**The biaxial strain in the (001) plane at which ScAl2GaN4 (P-42m) attains a chosen elastic constant C12**

We ask at which biaxial strain in the (001) plane the elastic constant C12 of ScAl2GaN4 (P-42m) reaches 108.8 GPa, within 2.0 GPa, and answer this with PBEsol calculations in Quantum ESPRESSO. Runs are available at 0, +1.2, +2.4 and +3.6 % and at no other settings.

At +2.4 %, the starting point, the result is 121.0 GPa. The result is above the target, but from one run the direction to take is unclear. A run at +3.6 % gives 109.0 GPa. This is within the tolerance of the target value, so the search ends here after two runs.